Using PBEsol in Quantum ESPRESSO, I looked for the biaxial strain in the (111) plane at which the mean nearest-neighbour distance of ZnS (zinc blende) equals 2.2965 Å to within 0.0010 Å. The settings available to me were limited to -2, -1, 0, +1 and +2 %.

At 0 %, the result is 2.3193 Å. So far the value was too high. It is well established that stretching a crystal usually moves its atoms apart, so the next setting to try was -1 %, and it gave 2.3076 Å. A straight line through the last two runs reaches the target at about -1.9 %. The nearest setting available is -2 %, and it gives 2.2968 Å. This is within the tolerance, so the search is over.